Sought: a crystal among 9 crystals that contain boron whose effective hole mass is 0.546 mₑ, within 0.040 mₑ. The effective hole mass is obtained with AM05 in SIESTA, for one candidate at a time.

Earlier calculations provide the band gap of every candidate. The values are shown below.

| candidate | structure | band gap (eV) |
|---|---|---|
| RbZn2BBr2O3 | R32 | 4.03 |
| ScBN2 | P3m1 | 1.95 |
| BN | wurtzite | 5.11 |
| LiBS2 | R3m | 0.82 |
| Al2In3BP6 | Cm | 0.50 |
| InBN2 | P3m1 | 0.79 |
| ScAlB2N4 | Pm | 2.15 |
| Ga2BN3 | R3 | 2.61 |
| InBN2 | R3m | 0.89 |

The choice was guided by earlier results for crystals that contain boron, in which the effective hole mass is mostly larger where the band gap is larger.

The search begins with LiBS2, which gives 0.798 mₑ.

A crystal with a smaller band gap is required, as the last value is too high. Al2In3BP6, whose band gap is 0.50 eV, yields 0.311 mₑ.

A straight line through the last two results puts the target at a band gap of about 0.65 eV. Of the remaining candidates, InBN2 (P3m1) comes closest (0.79 eV), and it gives 0.367 mₑ.

The search was stopped after three runs. A band gap between 0.79 eV and 0.82 eV is expected for the wanted crystal, as inferred from the results collected and from the rule followed in the search. None of the candidates left untried lies in that interval. Of the crystals computed, InBN2 (P3m1) came closest, with 0.367 mₑ.